The question addressed is at which biaxial strain in the (001) plane the density of Sr2RuSnO6 (I4/m) reaches 5.94 g/cm³, within 0.02 g/cm³. This is answered by MACE-MPA-0 calculations in MACE. Runs are possible at -1.5, 0, +1.5 and +3 % and at no other settings.

A first run was made at 0 %, giving 6.16 g/cm³.

The value obtained so far is too high. Since stretching a crystal usually lowers its density, the next run is made with +1.5 %, which gives 6.05 g/cm³.

According to a straight line through the last two points, the target lies at about +3.0 %. A run at the nearest setting, +3 %, yielded 5.94 g/cm³.

The value is accepted, since it falls within the tolerance of the target. The search ends after three runs.